### Screening crystals that contain oxygen by density

We searched 10 crystals that contain oxygen for a density of 5.44 g/cm³ (tolerance 0.10 g/cm³), calculating one candidate after another with r2SCAN in GPAW 26.7.0. For all candidates the mean atomic mass is already available:

| candidate | mean atomic mass (u) |
|---|---|
| SrLaCuBO5 (P4bm) | 42 |
| LaYTaNbO8 (P2) | 52 |
| Zr2Al2O7 (C2/m) | 32 |
| ZrTi2Pb3O9 (Pmm2) | 64 |
| Ge2N2O (Cmc2_1) | 38 |
| Mg2TiGeO6 (R3) | 27 |
| ZnGeO3 (R-3) | 37 |
| WMoO6 (P4/mmm) | 47 |
| PbO (NiAs type) | 112 |
| LiInO (P4/mmm) | 46 |

Among earlier results for crystals that contain oxygen, those with a higher mean atomic mass mostly have a higher density, which guides the choice here.

We began with Ge2N2O, which gives 4.55 g/cm³. That is too low, so next is a crystal with a higher mean atomic mass: WMoO6, at 47 u. It gives 5.74 g/cm³. Linearly, the target should lie at a mean atomic mass of about 45 u. The nearest remaining crystal is LiInO (46 u), which gives 5.69 g/cm³. The value is too high, so the next candidate, SrLaCuBO5, has a lower mean atomic mass (42 u). It yields 5.62 g/cm³. The closest result was 5.62 g/cm³, obtained for SrLaCuBO5. That is not close enough, as the results and the guiding rule indicate a mean atomic mass between 38 u and 42 u, and no candidate left untried lies in that range. The search therefore closes without a result.